Target: a transverse strain of -0.571 % (within 0.060 %) for PtSi (Pnma). The strain along [001] under uniaxial stress is varied and each setting is calculated with PBE in VASP. Calculations are available only at -1.6, -0.8, +0.8 and +1.6 %.

A first calculation at -1.6 % yields 0.567 %.

So far the value is too high. It is known that a crystal that is stretched in one direction usually shrinks across it. Accordingly -0.8 % is tried next and yields 0.280 %.

A straight line through the last two runs reaches the target at about +1.57 %. The nearest available setting, +1.6 %, gives -0.539 %.

With this run the target of -0.571 % is reached within the tolerance, after three runs in all.